At what strain along [001] under uniaxial stress is the volume per atom of MnFe2 (C2/m) equal to 10.281 Å³, within 0.010 Å³? We answer with PBEsol runs in VASP. Runs are possible only at -2.4, -1.2, 0, +1.2 and +2.4 %.

We begin at 0 % and obtain 10.350 Å³. The value is too high. We know that stretching a crystal usually gives it more volume, so -2.4 % is the setting to try, and it yields 10.205 Å³. A linear estimate gives about -1.1 %. The nearest setting that can be run is -1.2 %. It gives 10.279 Å³. This matches 10.281 Å³ within the tolerance, which ends the search.